Which of 9 crystals of space group P3m1 that contain germanium has a mean nearest-neighbour distance of 2.407 Å, within 0.030 Å? Mean nearest-neighbour distance is calculated for one candidate at a time with r2SCAN+rVV10 in VASP.

Mean atomic mass is already known for each candidate:

| candidate | mean atomic mass (u) |
|---|---|
| GeBiSb3Se7 | 100.0 |
| GeBiSb3Te7 | 128.3 |
| GeBiSb3S7 | 72.6 |
| GePb6C5 | 114.7 |
| Ge2PbC | 91.1 |
| V2Ge2SnC | 63.0 |
| GeSeS | 61.2 |
| Ge2SnPbTe5 | 123.2 |
| Si5Ge2C5 | 28.8 |

In earlier results for crystals of space group P3m1 that contain germanium, mean atomic mass and mean nearest-neighbour distance mostly rise together: a higher mean atomic mass means a larger mean nearest-neighbour distance. This informs which candidate is tried. The search starts with Si5Ge2C5, which gives 1.911 Å. Since the value is below the target, GeBiSb3S7 is chosen for its higher mean atomic mass (72.6 u). Result: 2.700 Å. A straight line through the last two results puts the target at a mean atomic mass of about 56.3 u. Of the candidates left, GeSeS comes nearest, at 61.2 u, and it gives 2.470 Å. The search ended without a match. Based on the results so far and the rule that guided the search, the wanted crystal should have a mean atomic mass between 28.8 u and 61.2 u. None of the untried candidates lies in that range. The closest result was that of GeSeS, at 2.470 Å.